**Adjusting share of As replaced by N to reach a target effective electron mass in Al2Ga3InAs6 (P31m)**

Calculations at the PBEsol level in VASP 6.6.1 are used here to find at which share of As replaced by N the effective electron mass of Al2Ga3InAs6 (P31m) equals 0.161 mₑ, within 0.007 mₑ. We can run the calculations at 33.3, 66.7, 83.3 and 100 %, and at no other settings.

At 33.3 %, the first result is 0.073 mₑ. Too low at the extreme setting means the remaining settings are all on one side. The next run uses 66.7 % and returns 0.124 mₑ. Using a straight line through the two latest results gives about 91 %, and the run at 83.3 %, the nearest setting, gives 0.163 mₑ. That is close enough to 0.161 mₑ, and the search stops after three runs.